Among 12 crystals that contain phosphorus, the one with a minimum direct gap of 0.64 eV, within 0.10 eV, was sought by calculating one candidate after another with G0W0@PBE in VASP. The crystal structures used here had been relaxed beforehand with PBEsol. The mean atomic mass, already known for each candidate, is listed in the following table.

| candidate | mean atomic mass (u) |
|---|---|
| Al4Sb3P (Pmm2) | 63.02 |
| CsSbP2O8 (P-3) | 37.05 |
| GaInAsP (Pmm2) | 72.61 |
| Al3As2P (I-4m2) | 43.63 |
| Sr3PN (Pm-3m) | 61.57 |
| Ga3As2P (I-4m2) | 65.00 |
| In3AsP2 (Imm2) | 80.22 |
| Ga2AsP (R3m) | 61.34 |
| YAl2Ga2InP6 (Cm) | 48.58 |
| In2AsP (P3m1) | 83.88 |
| B2AsP (P3m1) | 31.88 |
| BaLiP (P-62m) | 58.41 |

Among crystals that contain phosphorus, a higher mean atomic mass has mostly gone along with a smaller minimum direct gap in earlier results, which served as a guide in this search.

Starting with GaInAsP, the calculation yields 0.98 eV.

Being too high, the result leads to In3AsP2, a candidate with a higher mean atomic mass of 80.22 u. Its calculation gives 0.82 eV.

To bring the value down, the search moves to a higher mean atomic mass and takes In2AsP (83.88 u), which gives 0.61 eV.

The value is close enough to 0.64 eV to identify this crystal as the one sought, after three runs.